The question here is which of 14 crystals that contain aluminium has a volume per atom of 28.041 Å³, to within 0.700 Å³. We calculate the volume per atom for one candidate at a time with r2SCAN in VASP. Below, each candidate is listed with its known mean atomic mass.

```
candidate,structure,mean atomic mass (u)
LiAlO2,P6_3/mmc,16.5
AlCo3,Cu3Au type,50.9
MgAlNO,Pmc2_1,20.3
Al2SnPbO6,R3,47.6
AlIn2SbAs2,P3m1,88.0
Al9Ni,P-6m2,30.2
TaAl2BiO8,P2,47.7
TiAlBi2O6,P4/mmm,58.9
Al3Ni2Cu3,C2/m,48.6
AlIn2As3,I-4m2,80.2
AlGa3In2Sb2As4,Cm,84.1
Al3Ga2Sb5,R3m,82.9
Hf3Al3C5,P6_3/mmc,61.5
Al3GaSb4,Pmm2,79.7
```

Earlier results for crystals that contain aluminium show that those with a higher mean atomic mass mostly have a larger volume per atom, which guides the choice.

A first calculation, for AlGa3In2Sb2As4, yields a volume per atom of 26.608 Å³. The result is too low. Choosing a higher mean atomic mass, we take AlIn2SbAs2, whose mean atomic mass is 88.0 u, and get 28.654 Å³. This crystal is the one sought, which ends the search after two runs.